The goal is a density of 4.96 g/cm³ for Ga3As2P (Cc), give or take 0.01 g/cm³. The question is what biaxial strain in the (010) plane gets there. We use LDA calculations in GPAW to find out. Runs were possible at a fixed set of settings only. These were 0, +0.75, +1.5 and +2.25 %.

At 0 %, the calculation gives 5.01 g/cm³.
The search tries +1.5 % next and gets 4.91 g/cm³. The reason for this choice is simple. The value was too high, and stretching a crystal usually lowers its density.
Fitting a straight line to the last two runs gives about +0.75 %. So the next run is at +0.75 %. It gives 4.96 g/cm³.
The value is within the tolerance. No further runs are needed.